Searching crystals that contain lead for a target mean nearest-neighbour distance

Which of 11 crystals that contain lead has a mean nearest-neighbour distance of 2.419 Å, within 0.040 Å? The mean nearest-neighbour distance is calculated for one candidate at a time. The calculations use r2SCAN in VASP. No calculation is needed for the mean atomic mass. It is known for every candidate, as listed.

| candidate | mean atomic mass (u) |
|---|---|
| Rb2PbClF6 (Fm-3m) | 52.8 |
| KPbCl3 (cubic perovskite) | 70.5 |
| PbSe (rock salt) | 143.1 |
| SnPbO3 (R-3) | 74.8 |
| GeSnPb4 (P3m1) | 170.0 |
| Li3GaPbTe4 (P-43m) | 89.8 |
| MgSc2PbO6 (Imm2) | 41.7 |
| SiSnPb2As4 (I-4) | 107.6 |
| Sr2TiPbO6 (Fm-3m) | 52.6 |
| Zn2SnPbSb2As2 (Fmm2) | 106.3 |
| Cs2Pb2Br5Cl (Fmm2) | 111.5 |

Earlier results for crystals that contain lead show a trend. Those with a higher mean atomic mass mostly have a larger mean nearest-neighbour distance. This guides the choice.

1. The search begins with Zn2SnPbSb2As2. The mean nearest-neighbour distance is 2.583 Å.
2. Too high. The next candidate needs a lower mean atomic mass. That is Li3GaPbTe4, at 89.8 u. Its result is 2.778 Å.
3. Li3GaPbTe4 shows the limits of the guide. Its result is further from the target. The mean atomic mass does not explain everything. The search goes on. To bring the value down, the next candidate has a lower mean atomic mass: Rb2PbClF6 (52.8 u). The result is 2.402 Å.

This is the crystal we were looking for.